Aim: find the pressure at which MoSiC2 (P-4m2) has a density of 5.41 g/cm³, within 0.01 g/cm³. The runs use r2SCAN in VASP. Worth bearing in mind that runs are limited to 0, 2.5, 5 and 7.5 GPa.

We begin at 0 GPa, which gives 5.23 g/cm³. Because pressure raises the density, and the current value is too low, 5 GPa is the setting to try next. It gives 5.35 g/cm³.

The last two runs, joined by a straight line, point to roughly 7.5 GPa. Running at 7.5 GPa, the nearest available, gives 5.40 g/cm³. That is near enough to 5.41 g/cm³. Search finished after three runs.